**Which share of S replaced by Se gives BaS2 (C2/c) the mean nearest-neighbour distance we want**

Using PBE in VASP, we look for the share of S replaced by Se at which BaS2 (C2/c) reaches a mean nearest-neighbour distance of 2.655 Å, allowing 0.010 Å either way. Only a fixed set of settings is available for runs, namely 0, 25, 50, 75 and 100 %.

We start at 25 % and get 2.529 Å.

That falls short of the target. To see which way to go we need a second run, at 0 %, and it gives 2.469 Å.

The last two runs, joined by a straight line, point to about 77 %. So we take 75 %, the closest available setting, which gives 2.661 Å.

With that, the result is inside the tolerance and no further runs are needed.

Here are all the runs described above, in the order we did them:

| share replaced (%) | mean nearest-neighbour distance (Å) |
|---|---|
| 25 | 2.529 |
| 0 | 2.469 |
| 75 | 2.661 |